## Finding a crystal with a set minimum optical phonon frequency among crystals that contain indium

Among 11 crystals that contain indium, we looked for a minimum optical phonon frequency of 43.92 cm⁻¹ to within 4.00 cm⁻¹, calculating one candidate at a time with PET-OMAD-S in UPET.

The table below lists the bulk modulus of each candidate, taken from earlier calculations.

| candidate | structure | bulk modulus (GPa) |
|---|---|---|
| Mg2VInO6 | Cc | 100.77 |
| In3SbTe5Se | Cm | 35.47 |
| Al2InAsN2 | Imm2 | 120.15 |
| YInN2 | C2/m | 165.05 |
| MgInNi2 | Heusler | 114.39 |
| HfInPd2 | Heusler | 150.54 |
| AlInPt | half-Heusler | 112.91 |
| InAs | NiAs type | 63.55 |
| In7Sb4As3 | Cm | 44.86 |
| In7CuAu4 | P-43m | 72.52 |
| SrMg2AlIn | I4mm | 37.56 |

Earlier results for crystals that contain indium showed that those with a higher bulk modulus mostly have a higher minimum optical phonon frequency. This guided the choice of candidates.

1. A first calculation for InAs gave 73.09 cm⁻¹.
2. This was too high, so a crystal with a lower bulk modulus came next: In3SbTe5Se, whose bulk modulus is 35.47 GPa. It gave 28.90 cm⁻¹.
3. From a linear estimate through the last two results, the target lay near a bulk modulus of 45.01 GPa. Of the candidates left, In7Sb4As3 came closest with 44.86 GPa. It gave 33.94 cm⁻¹.

Between 44.86 GPa and 63.55 GPa was where the bulk modulus of the wanted crystal should have been, according to the search rule and the results collected. When the search ended, no candidate left untried had a bulk modulus in that range. The result nearest to it came from In7Sb4As3, at 33.94 cm⁻¹.